This section searches 11 crystals that contain magnesium for one with a formation energy of −1.6783 eV/atom, to within 0.0800 eV/atom. Candidates are calculated one at a time with LDA in SIESTA 5.4.2. The following table collects the mean nearest-neighbour distance of every candidate, taken from earlier calculations.

```
candidate	structure	mean nearest-neighbour distance (Å)
K4Mg4Sb3As	I4mm	3.02
Mg3AsP	Pmm2	2.60
NaMgF3	cubic perovskite	2.08
MgSn7O8	I4mm	2.18
Mg4AsBr3Cl2	P-62m	2.54
Mg2GaAuS4	I-42m	2.34
MgAu3	Cu3Au type	2.87
MgZnGe4O10	Amm2	1.87
Mg7ZnTe2Se6	Amm2	2.55
MgZnMo2O8	P2	1.85
Mg6SeS5	P3m1	2.45
```

Among crystals that contain magnesium, earlier results show that those with a larger mean nearest-neighbour distance mostly also have a higher formation energy. This trend guided the choice of candidates.

The first calculation is made for Mg2GaAuS4 and gives −0.9931 eV/atom. Since the result lies above the target, the next candidate should have a smaller mean nearest-neighbour distance. This is NaMgF3, with 2.08 Å, and its calculation gives −3.6079 eV/atom. By a linear estimate from the last two runs, the target lies at a mean nearest-neighbour distance of about 2.27 Å. The calculation for the nearest remaining candidate, MgSn7O8 with 2.18 Å, gives −1.6651 eV/atom. With −1.6651 eV/atom, MgSn7O8 meets the target of −1.6783 eV/atom, and the search ends after three runs.